### Setting the biaxial strain in the (001) plane so that AlNi (CsCl type) has the required mean nearest-neighbour distance

Task: determine the biaxial strain in the (001) plane for which the mean nearest-neighbour distance of AlNi (CsCl type) equals 2.5069 Å to within 0.0007 Å, using MACE-MPA-0 calculations in MACE. The runs are restricted to -1.5, -0.75, 0, +0.75 and +1.5 %, and no other settings are available.

At 0 % the result is 2.4982 Å. The value so far is too low. Since stretching a crystal usually moves its atoms apart, the next setting to try is +0.75 %, which gives 2.5024 Å. A straight line through the last two runs reaches the target at about +1.55 %. The nearest available setting is +1.5 %, which gives 2.5074 Å. This falls within the tolerance, which ends the search.